This example searches 11 crystals of four elements for a maximum zone-centre phonon frequency without LO shift of 313.11 cm⁻¹, within 20.00 cm⁻¹. Using SevenNet with SevenNet-0, we calculate the candidates one by one. The mean atomic mass is already known for every candidate and is listed in the table below.

| candidate | structure | mean atomic mass (u) |
|---|---|---|
| Ga5Sb2AsP2 | Cm | 73 |
| Ti2Nb3C2N3 | Amm2 | 44 |
| Mg2TiCrO6 | P4/mmm | 24 |
| Hf2Ru2AsP | P-6 | 111 |
| ZrHf2Nb2N5 | Immm | 70 |
| Sr2TiPbO6 | Fm-3m | 53 |
| Li2CoNiO4 | P-3m1 | 24 |
| SrEuNF | R3m | 68 |
| CdSiSbN | P3m1 | 69 |
| ZrTiGe2O6 | I4mm | 38 |
| YSc2InO6 | R32 | 39 |

In earlier results for crystals of four elements, the mean atomic mass and the maximum zone-centre phonon frequency without LO shift have mostly moved in opposite directions, so that a higher mean atomic mass usually means a lower maximum zone-centre phonon frequency without LO shift. We follow this pattern when choosing the next candidate.

The search starts with ZrTiGe2O6, which gives 893.64 cm⁻¹. This is too high, so a crystal with a higher mean atomic mass comes next: Hf2Ru2AsP, with 111 u. It gives 321.74 cm⁻¹. This crystal therefore meets the target, and the search stops after two runs.